The question is which strain along a shortest lattice vector under uniaxial stress brings the band gap of PdPtSe2S2 (single layer) to 1.15 eV, within 0.01 eV. Calculations with PBEsol+SOC in VASP answer it. These calculations start from structures relaxed with PBE. Runs are possible only at 0, +0.5, +1 and +1.5 %.

Run one is at 0 %. It gives 1.22 eV. The first setting lay at the edge of the range. The resulting value was too high. The search could only continue in one direction. It continued with +0.5 %. The value there is 1.20 eV. Fitting a straight line to the last two points puts the target at about +1.75 %. The run at +1.5 %, the nearest option, gives 1.14 eV. This run, at +1.5 %, hits the target with 1.14 eV.